Target: a density of 4.151 g/cm³ for Fe2Se3O9 (P6_3/m), to within 0.005 g/cm³, by varying the strain along [0001] under uniaxial stress. Calculations were done with r2SCAN in VASP. Only -1.5, 0, +1.5 and +3 % can be used as settings for the runs.

A first calculation at 0 % yields 4.118 g/cm³. Because stretching a crystal usually lowers its density, a result that is too low calls for a move towards -1.5 %. That run gives 4.154 g/cm³. That is close enough: 4.154 g/cm³ at -1.5 %, against a target of 4.151 g/cm³. For exactly 4.151 g/cm³, interpolation between the runs suggests about -1.37 %.